Question: at which pressure does the lattice parameter c of PtSeS (P3m1) reach 19.7453 Å, within 0.1000 Å? We answer this with r2SCAN+D3(BJ) calculations in VASP. Only the settings 0, 1.5, 3 and 6 GPa are available for runs.

The search begins at 6 GPa, with a result of 18.4235 Å. So far the result is too low. From physics, pressure usually shortens the lattice parameters. The next setting is chosen on the side this points to. 3 GPa gives 19.1371 Å. A straight line through the last two points hits the target near 0.4 GPa. Running at 0 GPa, the closest setting, gives 20.7653 Å. A straight line through the last two runs reaches the target at about 1.9 GPa. The nearest available setting is 1.5 GPa, which gives 19.7493 Å. That is within the tolerance of the target. The search ends here.

The table below lists every run described above, in the order it was made.

```
pressure (GPa)    c (Å)
6               18.4235
3               19.1371
0               20.7653
1.5             19.7493
```